We seek, among 14 indium-doped crystals, a crystal whose change in volume per atom equals 1.9 % to within 0.2 %. Each candidate is computed in turn with PET-OMat-S+D3(BJ) in UPET.

For each candidate, the distance to the site's neighbours from earlier calculations is shown below.

| candidate | crystal structure | defect | mean distance to neighbours (Å) |
|---|---|---|---|
| Hg3TeS2 | P3m1 | In-doped, cell of 24 atoms | 2.6138 |
| Si3Ge3N8 | Imm2 | In-doped, cell of 28 atoms | 2.0346 |
| Ge3N4 | Fd-3m | In-doped, cell of 28 atoms | 2.0740 |
| SiC | P6_3mc | In-doped, +1% biaxial strain in the (0001) plane, cell of 32 atoms | 2.1122 |
| CaGe2O5 | Pbam | In-doped, cell of 32 atoms | 2.1238 |
| KGaF4 | I-4m2 | In-doped, cell of 30 atoms | 2.0141 |
| PbTiO3 | P4mm | In-doped, cell of 30 atoms | 2.3903 |
| AlGa5As6 | P3m1 | In-doped, cell of 36 atoms | 2.6045 |
| Ga2SeS | P-6m2 | In-doped, cell of 32 atoms | 2.5961 |
| ZrHf3O8 | Pmm2 | In-doped, cell of 24 atoms | 2.1281 |
| Mg3CdS4 | R3m | In-doped, −1.5% biaxial strain in the (111) plane, cell of 32 atoms | 2.4794 |
| ZrHf2Se6 | P-3m1 | In-doped, cell of 36 atoms | 2.7522 |
| Si2GeSnO8 | Pmmm | In-doped, cell of 48 atoms | 2.0518 |
| HfTiO4 | I-4m2 | In-doped, cell of 30 atoms | 2.1538 |

Guided by earlier results for indium-doped crystals, in which a larger distance to the site's neighbours mostly accompanies a smaller change in volume per atom, the search picks candidates accordingly.

First in line is In-doped SiC, with a change in volume per atom of 1.4 %. A smaller distance to the site's neighbours is needed, and In-doped KGaF4 (2.0141 Å) is calculated next, returning 2.0 %. With this, the crystal sought is found after two runs.